Which of 12 crystals of space group P2_1/c has a formation energy of -1.517 eV/atom, to within 0.100 eV/atom? To find out, the formation energy is calculated for one candidate at a time with vdW-DF-cx in SIESTA. The table that follows sets out the mean nearest-neighbour distance for each candidate, taken from earlier calculations.

| candidate | mean nearest-neighbour distance (Å) |
|---|---|
| GeSnO4 | 1.9435 |
| Na2ZnO2 | 2.1049 |
| ZrHfO4 | 2.0870 |
| CoAgP4 | 2.2550 |
| SrVAs2 | 2.5516 |
| CoAgAs4 | 2.3880 |
| ZrGeO4 | 1.9231 |
| ZrO2 | 2.0894 |
| TiO2 | 1.9218 |
| Li2ZnO2 | 1.9265 |
| CoAgSb4 | 2.5566 |
| CoAgBi4 | 2.6331 |

Previous results for crystals of space group P2_1/c suggest a useful rule: where the mean nearest-neighbour distance is larger, the formation energy is mostly higher too. The search makes use of this.

1. We start with Li2ZnO2, which gives -1.749 eV/atom.
2. The result falls short, pointing to a crystal with a larger mean nearest-neighbour distance. We take ZrHfO4, at 2.0870 Å, and obtain -3.661 eV/atom.
3. Here the rule of thumb fails: the value for ZrHfO4 moves away from the target, so the mean nearest-neighbour distance cannot be all that matters. The search carries on. Since the value is below the target, a crystal with a larger mean nearest-neighbour distance comes next. CoAgSb4, whose mean nearest-neighbour distance is 2.5566 Å, yields 0.045 eV/atom.
4. A linear estimate from the two latest results places the target at about 2.3587 Å in mean nearest-neighbour distance. CoAgAs4, at 2.3880 Å, is the closest remaining candidate, giving 0.006 eV/atom.
5. Since the value is above the target, a crystal with a smaller mean nearest-neighbour distance comes next. Na2ZnO2, whose mean nearest-neighbour distance is 2.1049 Å, yields -1.543 eV/atom.

This crystal is the one the search set out to find.